Using r2SCAN in GPAW, we search for the biaxial strain in its plane at which the band gap of WS2 (single layer) equals 1.90 eV within 0.03 eV. The available settings are limited to -0.75, 0, +0.75 and +1.5 %.

At +0.75 %, the first run gives 1.69 eV. This is too low, and one run does not show which way to go, so a second run follows at −0.75 %. It gives 2.03 eV. The last two runs, joined by a straight line, point to about −0.18 %. The nearest setting available is 0 %, which gives 1.89 eV. That lies within tolerance of the target of 1.90 eV. The search ends after three runs.